On the biaxial strain in its plane required for a given band gap of InTe (single layer)

To find the biaxial strain in its plane at which InTe (single layer) has a band gap of 1.218 eV (within 0.030 eV), I ran a series of PW91 calculations in GPAW 26.7.0. The available settings are limited to -1, 0, +1 and +2 %, so the answer has to be taken from among these.

At 0 %, the calculation gives 1.382 eV. Because the result is too high and the trend is not yet known, I ran a second calculation at +2 %. The result was 1.038 eV. Linearly, the target would be reached at about +1.0 %. The nearest setting available is +1 %, and it yields 1.206 eV. This lies within the tolerance, so the search ends here.

All of the runs discussed so far are collected in the following table, in the sequence in which they were performed.

| strain (%) | band gap (eV) |
|---|---|
| 0 | 1.382 |
| 2 | 1.038 |
| 1 | 1.206 |